### The strain along [001] under uniaxial stress at which SnSb (rock salt) reaches a target Fermi velocity

The aim is to find the strain along [001] under uniaxial stress at which the Fermi velocity of SnSb (rock salt) reaches 14.453 ×10⁵ m/s, to within 0.007 ×10⁵ m/s. The Fermi velocity is calculated with r2SCAN in VASP 6.6.1. Calculations are available only at the following settings: -1, -0.5, 0, +0.5 and +1 %.

At −0.5 %, the first run yields 14.466 ×10⁵ m/s.

That exceeds the target, but one point alone does not indicate which way to go. A second run at −1 % gives 14.486 ×10⁵ m/s.

Drawing a straight line through the last two results gives about −0.18 % for the target. The run is made at 0 %, the nearest available setting, and yields 14.433 ×10⁵ m/s.

The search ends without a suitable setting. The target of 14.453 ×10⁵ m/s lies between the results for the adjacent settings −0.5 % and 0 %, yet both fall outside the tolerance. The closer of the two is −0.5 %, with 14.466 ×10⁵ m/s. A straight line between them reaches the target at roughly −0.30 %.

The complete record of these runs follows, arranged in the order in which they were performed.

| strain (%) | mean Fermi velocity (×10⁵ m/s) |
|---|---|
| −0.5 | 14.466 |
| −1 | 14.486 |
| 0 | 14.433 |